At which strain along [1-100] under uniaxial stress does the density of BiSbS3 (R3m) reach 5.641 g/cm³, within 0.005 g/cm³? I ran vdW-DF-cx calculations in SIESTA 5.4.2 to find out. For this check, the available settings are -3, -1.5, 0, +1.5 and +3 %, so the answer has to come from one of those.

First run at 0 %: 5.693 g/cm³.

Stretching a crystal usually lowers its density. Given that the value is too high, +1.5 % is the sensible next setting, and it gives 5.668 g/cm³.

The last two runs, joined by a straight line, hit the target at roughly +3.1 %. +3 % is the nearest setting I can use, and it gives 5.643 g/cm³.

Close enough to the target of 5.641 g/cm³. Done after three runs.